This search targets a volume per atom of 17.5 Å³ (within 0.3 Å³) for Li3BrCl2 (Immm), varying the share of Li replaced by Na. All runs use PBEsol in VASP 6.6.1. Runs can be performed at 0, 16.7, 50, 83.3 and 100 %, but not at any intermediate setting.

The first calculation, at 83.3 %, yields 22.4 Å³.

That is above the target. A second run, at 100 %, gives 23.4 Å³ and shows the direction.

A straight line through the last two runs reaches the target at about 1 %. The nearest available setting, 0 %, gives 17.4 Å³.

This matches the target of 17.5 Å³ within the tolerance, so the search ends.